For TaAl10W (P312), the strain along [11-20] under uniaxial stress is to be found at which the volume per atom equals 15.681 Å³ to within 0.020 Å³. The question is answered by calculations with r2SCAN, using VASP. No settings other than -2.4, -1.2, 0, +1.2 and +2.4 % were considered in the calculations.

A first run is made at 0 %. It gives 15.467 Å³. The next run used +1.2 %, which gave 15.575 Å³. This setting was chosen on the side indicated by physics, since stretching a crystal usually gives it more volume and the preceding value was too low. A linear estimate through the last two results gives about +2.4 %. The closest available setting, +2.4 %, is used next and yields 15.687 Å³. This value lies within the tolerance, so the search was concluded after three runs.

For reference, all runs are collected below in the order in which they were performed.

```
strain (%)	volume per atom (Å³)
0	15.467
1.2	15.575
2.4	15.687
```